The thickness of a film with (110) faces at which GaP (zinc blende) attains a minimum direct gap of 1.59 eV, within 0.02 eV, is sought through calculations with PBEsol in GPAW 26.7.0. Results are available solely for 5.8, 9.6, 13.5 and 17.3 Å.

Run one, at 17.3 Å, gives 1.68 eV. With the first run at the end of the range already too high, the remaining candidates lie on one side. Of these, 13.5 Å comes next and gives 1.66 eV.

Continuing in the same direction to 9.6 Å gives 1.60 eV. This is within the tolerance of the target, and the search ends.